**Tuning the volume per atom of WMoC2 (P6_3/mmc) by biaxial strain in the (0001) plane**

Problem: for WMoC2 (P6_3/mmc), which biaxial strain in the (0001) plane brings the volume per atom to 10.77 Å³ within 0.02 Å³? Each trial is a PET-OMat-S calculation in UPET 0.3.1. The search is restricted to -1.5, -0.75, 0, +0.75 and +1.5 %, since no other settings can be run.

At 0 %, the first run gives 10.53 Å³. So far the result is too low, and stretching a crystal usually gives it more volume. This points to +0.75 %, which gives 10.65 Å³. A straight line through the last two runs reaches the target at about +1.50 %. The nearest available setting is +1.5 %, which gives 10.77 Å³. Close enough to 10.77 Å³, within the tolerance. Done.